### A crystal with the target formation energy among crystals that contain nickel

I looked for a crystal among 10 crystals that contain nickel whose formation energy is −0.3293 eV/atom, allowing 0.0300 eV/atom either way, using PBEsol in SIESTA 5.4.2 on one candidate at a time.

Below is the mean nearest-neighbour distance of each candidate, taken from earlier calculations.

```
candidate          mean nearest-neighbour distance (Å)
Ni3PtGe4 (Cmmm)                                  2.576
ZnCo2Ni (P4/mmm)                                 2.451
Ni2Ge (Pnma)                                     2.372
InNiCuSb (P2_1)                                  2.582
NiAgAu2 (F-43m)                                  2.713
NiCu2Sb (Heusler)                                2.617
NiPtSi (P6_3/mmc)                                2.426
ZrNi3Si3Ge (Pm)                                  2.343
Fe4Co5Ni (Cmmm)                                  2.415
YNi2B2C (I4/mmm)                                 1.853
```

Earlier results for crystals that contain nickel show that those with a larger mean nearest-neighbour distance mostly have a higher formation energy. I use this to guide the choice.

1. The first run, on Ni3PtGe4, gives −0.0932 eV/atom.
2. To bring the value down I go to a smaller mean nearest-neighbour distance: Ni2Ge at 2.372 Å gives −0.3228 eV/atom.

I stopped here, since this crystal fits the target of −0.3293 eV/atom.